Maximum zone-centre phonon frequency without LO shift among crystals of two elements

The task is to find, among 12 crystals of two elements, one with a maximum zone-centre phonon frequency without LO shift of 532.36 cm⁻¹, within 5.00 cm⁻¹. Candidates are calculated one by one with Tersoff in LAMMPS 22 Jul 2025.

Below are the candidates with their volume per atom, taken from earlier calculations.

```
candidate,structure,volume per atom (Å³)
Si3Ge,Fmm2,21.93
SiGe,Pm,21.27
SiGe3,P6_3mc,21.94
Si5Ge3,Cmm2,20.95
SiO2,P4_12_12,15.31
Si3Ge7,R3m,21.80
GaAs,Pa-3,20.87
Si5Ge,P2/m,20.44
SiGe3,P2_1/m,21.93
SiGe,P2_1/m,21.27
Si2Ge,I-4m2,20.85
SiGe5,Imm2,22.16
```

For crystals of two elements, volume per atom and maximum zone-centre phonon frequency without LO shift mostly move in opposite directions in earlier results. A larger volume per atom thus points to a lower maximum zone-centre phonon frequency without LO shift. This rule is limited to crystals of two elements.

1. SiGe3 (P6_3mc) is calculated first and gives 427.12 cm⁻¹.
2. Below target. We move to a smaller volume per atom and calculate Si5Ge3, at 20.95 Å³. This gives 514.97 cm⁻¹.
3. A linear estimate from the last two results points to a volume per atom of about 20.75 Å³. The closest candidate left is Si2Ge, with 20.85 Å³. Its result is 514.15 cm⁻¹.
4. Si2Ge does not follow the rule of thumb. Its result lies further from the target. The volume per atom is clearly not the only factor, and the search goes on. Since the result is too low, the next choice is Si5Ge, with a smaller volume per atom of 20.44 Å³. The calculation gives 529.92 cm⁻¹.

That is within the tolerance. The answer is Si5Ge, with 529.92 cm⁻¹.